Runs with r2SCAN in the unnamed code were used to locate the strain along [0001] under uniaxial stress at which the volume per atom of GaInO3 (R3c) equals 11.09 Å³ to within 0.01 Å³. Runs are restricted to the following settings: 0, +1.5, +3 and +4.5 %.

At 0 %, the first calculation gives 10.99 Å³. So far the value is too low. The next setting follows from the fact that stretching a crystal usually gives it more volume, which points to +3 %. Its result is 11.18 Å³. Linearly, the last two runs point to about +1.6 %. The nearest setting is +1.5 %, and the calculation there gives 11.09 Å³. This is close enough to 11.09 Å³, and the search ends after three runs.